# Screening of crystals that contain scandium for a given band gap

Calculations with r2SCAN in GPAW are used to find which of 8 crystals that contain scandium has a band gap of 2.444 eV to within 0.200 eV, treating one candidate at a time. The crystal structures had been relaxed with PBEsol beforehand.

The candidates are listed below together with their mean atomic mass, which is known in advance.

```
candidate   structure  mean atomic mass (u)
YScSi2O7           C2                  27.5
YScInN3          Cmmm                  48.5
ScGaO3            R32                  32.5
Sc3GaO6            R3                  30.1
Sc2AlInN4        Pmmm                  36.0
ScAl2B3N6        P31m                  17.9
YScGaInN4        P2/m                  46.8
Sc2GaInSe6         R3                  74.8
```

In earlier results for crystals that contain scandium, the mean atomic masses and band gaps mostly move in opposite directions: a higher mean atomic mass goes with a smaller band gap. The search draws on this.

Beginning with YScInN3, the calculation yields a band gap of 0.986 eV.

This is below the target, so a crystal with a lower mean atomic mass is taken next. The choice is Sc2AlInN4, whose mean atomic mass is 36.0 u, and it gives 1.296 eV.

To bring the result up, a candidate with a lower mean atomic mass is needed. The next calculation is for YScSi2O7, with a mean atomic mass of 27.5 u, and gives 5.394 eV.

A straight line through the last two results puts the target at a mean atomic mass of about 33.6 u. Of the remaining candidates, ScGaO3 comes closest (32.5 u), and it gives 4.569 eV.

No remaining candidate has a mean atomic mass in the range indicated by the search, from 32.5 u to 36.0 u, and the search is therefore closed. That range follows from the results so far together with the rule applied throughout. Of the crystals computed, Sc2AlInN4 came closest, with 1.296 eV.